Search over strain along [110] under uniaxial stress for the volume per atom of SrSnO3 (I4/mcm)

The question was at which strain along [110] under uniaxial stress the volume per atom of SrSnO3 (I4/mcm) reached 13.16 Å³, within 0.01 Å³. It was answered with r2SCAN calculations in VASP 6.6.1. Runs were available for -3.6, -2.4, -1.2 and 0 %, and only for these.

A first run was made at 0 %. It gave 13.32 Å³. The result up to this point was too high, and stretching a crystal usually gives it more volume. The search accordingly moved to -1.2 %, where the value was 13.23 Å³.

The straight line through the last two points crossed the target at about -2.1 %. At -2.4 %, the nearest setting, the result was 13.15 Å³. This was within the tolerance, and the search ended after three runs.

The table below lists each run described above, in chronological order.

| strain (%) | volume per atom (Å³) |
|---|---|
| 0 | 13.32 |
| -1.2 | 13.23 |
| -2.4 | 13.15 |